This section searches for the biaxial strain in the (0001) plane that brings the band gap of Sn3N4 (P6_3/m) to 0.347 eV, within 0.010 eV. All runs use revPBE in GPAW 26.7.0. For the geometry, we rely on a prior relaxation with r2SCAN. For this question, the available settings are -3, -2, -1 and 0 %, and we cannot compute any values in between.

The search starts at 0 %, where the result is 0.185 eV.

I start at one end of the range, and the result falls short. This leaves settings on one side only. With −1 %, the value becomes 0.275 eV.

A straight line through the last two runs reaches the target at about −1.8 %. The nearest available setting is −2 %, which gives 0.348 eV.

The search stops here, with three runs in total, because this value matches 0.347 eV closely enough.

To keep track of the steps, the table below sets out every run in the order in which it happens.

| strain (%) | band gap (eV) |
|---|---|
| 0 | 0.185 |
| −1 | 0.275 |
| −2 | 0.348 |